Calculations with LDA in SIESTA serve to determine the biaxial strain in the (001) plane at which GaP (zinc blende) reaches a strain normal to the plane of −0.41 %, within 0.09 %. The accessible settings are limited to -1, -0.5, +0.5 and +1 %, and no intermediate values can be run.

The first run, at −1 %, gives 0.88 %. At this stage the value is too high. Given that a crystal that is stretched in a plane usually gets thinner across it, +0.5 % is the setting to try next, and it gives −0.45 %. Here the result falls within the tolerance, which concludes the search. By interpolation, the setting for exactly −0.41 % is about +0.455 %.